At which strain along [0001] under uniaxial stress does the density of TaWC2 (R-3m) reach 14.88 g/cm³, to within 0.01 g/cm³? Calculations with PET-OMat-S in UPET 0.3.1 are used to find out. Calculations can be run only at the following settings: 0, +1.2, +2.4 and +3.6 %.

The search starts at +3.6 %. The result there is 14.68 g/cm³. As things stand the result is too low. We know that stretching a crystal usually lowers its density, and this points towards +1.2 %. That setting gives 14.81 g/cm³. A linear estimate from the last two runs puts the target at roughly −0.1 %. We therefore run at 0 %, the closest available setting, and obtain 14.88 g/cm³. This is within the tolerance of the target, and the search is complete.